I look for the biaxial strain in the (001) plane that gives BaSn2PbO6 (Amm2) an in-plane stress of 0.949 GPa, within 0.200 GPa. Method: PET-OMat-S, run in UPET 0.3.1. Only -1, -0.5, +0.5 and +1 % can be computed, so I stay with those.

I start at -0.5 %. It gives -1.156 GPa. I need to correct a value that is too low. Given that more stretching needs more tensile stress, the setting to try is +0.5 %. It yields 1.086 GPa. This result is within the tolerance, so no further runs are needed. If interpolated between runs, 0.949 GPa falls at about +0.439 %.